# Pressure as a route to a target density in ZrTe2 (CdI2 type)

For ZrTe2 (CdI2 type), the aim is a density of 7.251 g/cm³, within 0.040 g/cm³, and the pressure needed for it is sought through calculations with LDA in Quantum ESPRESSO. Runs could be performed at 0, 2, 4 and 6 GPa and at no other settings.

The search begins at 0 GPa, which gives 6.929 g/cm³. Here the value was too low, and pressure raises the density. The next setting chosen on that basis was 2 GPa, giving 7.242 g/cm³. Since this is within the tolerance of the target value, the search was complete after two runs.